**Finding the strain along [1-100] under uniaxial stress that gives LaGaO3 (R-3c) a chosen band gap**

We want to know at which strain along [1-100] under uniaxial stress the band gap of LaGaO3 (R-3c) comes to 3.254 eV, allowing a deviation of 0.010 eV. Calculations with LDA in CP2K give the answer. Before these calculations, the structures had been relaxed with another method, r2SCAN. The set of allowed settings is limited to 0, +1.2, +2.4 and +3.6 %.

The search begins with a run at 0 %, which gives 3.477 eV. The first run was made at an extreme setting, and the result was above the target. This leaves settings on one side only. We therefore try +1.2 % next and obtain 3.391 eV. From the last two runs, a linear estimate gives about +3.1 %. The run at +3.6 %, the nearest setting available, yields 3.256 eV. Since this is close enough to 3.254 eV, the search is complete.